We search 9 crystals of space group P3 for a shear modulus of 17 GPa, within 2 GPa, calculating one candidate after another with PET-OMAD-S as implemented in UPET.

The table below summarizes what earlier calculations give for the formation energy of each candidate.

```
candidate    formation energy (eV/atom)
Hf4TiTa5Si6                      −0.712
Ta3NbV2N6                        −1.254
Hf4Ta5MoSi6                      −0.665
Ge7Pb5                            0.242
Hf4Ta5VSi6                       −0.686
Hf4Ta5NbSi6                      −0.687
AlGa4InN6                        −0.649
Si5Ge7                            0.014
Si3Ge3N8                         −0.725
```

Earlier results for crystals of space group P3 show that those with a higher formation energy mostly have a lower shear modulus, which helps guide the choice here. Our first calculation, for Hf4Ta5MoSi6, yields 80 GPa. Too high, so a higher formation energy is called for. The next choice is Si5Ge7, at 0.014 eV/atom, and it yields 45 GPa. With the result above the target, we try Ge7Pb5, whose formation energy of 0.242 eV/atom is higher. Its result is 17 GPa. It therefore matches the target of 17 GPa, and the search is complete.